# Identifying a crystal of suitable Debye temperature among crystals of space group R-3m

To find a Debye temperature of 553 K within 10 K among 13 crystals of space group R-3m, the candidates are calculated one by one with SevenNet-l3i5 in SevenNet 0.13.0. The table below lists the mean nearest-neighbour distance of every candidate, taken from earlier calculations.

| candidate | mean nearest-neighbour distance (Å) |
|---|---|
| Na2HCl | 2.651 |
| Hf5Al2C3 | 2.416 |
| Sc3AlCu2O8 | 1.988 |
| Re2W3 | 2.705 |
| Pb2SeS | 3.039 |
| CsBiF4 | 2.447 |
| CuIr | 2.666 |
| SrSnF4 | 2.519 |
| KBiF4 | 2.399 |
| LiAlO2 | 1.980 |
| RbBiF4 | 2.419 |
| Al4NiRu | 2.453 |
| SrPbF4 | 2.544 |

Among crystals of space group R-3m, a larger mean nearest-neighbour distance mostly goes with a smaller value of Debye temperature, according to earlier results. The search makes use of this.

1. First, LiAlO2 is calculated, giving a Debye temperature of 855 K.
2. Too high a value calls for a larger mean nearest-neighbour distance, so Al4NiRu (2.453 Å) follows. It gives 268 K.
3. Too low a value calls for a smaller mean nearest-neighbour distance, so Sc3AlCu2O8 (1.988 Å) follows. It gives 470 K.

After three runs, the search is closed without a result. The rule used to guide it, combined with the values found, requires a mean nearest-neighbour distance between 1.980 Å and 1.988 Å, and none of the candidates not yet tried lies in that range. Of the crystals computed, Sc3AlCu2O8 came closest, with 470 K.